The question addressed is which share of Ta replaced by Hf gives TaC (rock salt) a bulk modulus of 256.3 GPa to within 4.0 GPa. The answer comes from a series of PBEsol calculations in VASP. No runs can be made between the listed settings, which are 0, 25, 50, 75 and 100 %.

A first calculation at 0 % yields 345.7 GPa.

With the starting setting at the edge of what is available and its result above the target, the search can only proceed in one direction. It moves to 50 %, where the calculation returns 300.5 GPa.

The linear estimate from the last two runs is about 99 %. Taking the nearest available setting, 100 %, the calculation gives 255.7 GPa.

This meets the target within the allowed tolerance, and the search ends with three runs in total.